Target: a formation energy of −1.9733 eV/atom, within 0.1000 eV/atom, among 13 crystals of space group R32. Each candidate is calculated separately with PBE in VASP 6.6.1. Here is the volume per atom for each candidate, taken from earlier calculations.

| candidate | volume per atom (Å³) |
|---|---|
| GdYAl2O6 | 10.5 |
| SrGeO3 | 13.2 |
| SrSc2PbO6 | 13.6 |
| LaCo2BO6 | 10.5 |
| Zn5Ga | 16.4 |
| Ca2Au3Sb3O8 | 15.3 |
| SrHfAl2O6 | 10.5 |
| ZrHf2S3 | 17.4 |
| Nb3V3As2 | 15.2 |
| Ba2Au3Sb3O8 | 16.7 |
| KLiNb2O6 | 12.3 |
| LaSc2FeO6 | 12.8 |
| Sr2Au3Sb3O8 | 15.8 |

Past results on crystals of space group R32 point one way. A larger volume per atom usually comes with a higher formation energy, and that helps decide what to try.

The first run is for ZrHf2S3: −1.5539 eV/atom. That's too high, so next is a crystal with a smaller volume per atom: Zn5Ga, at 16.4 Å³. It gives 0.0351 eV/atom. With Zn5Ga, the result moved off target despite its volume per atom. The search goes on. With the result too high, we chose KLiNb2O6, whose volume per atom of 12.3 Å³ was smaller. Its calculation gave −2.5073 eV/atom. The last two results, joined by a straight line, point to a volume per atom of about 13.2 Å³. Among the candidates left, SrGeO3 is nearest, with 13.2 Å³, and gives −1.9609 eV/atom. This crystal fits the target of −1.9733 eV/atom. The search ends here.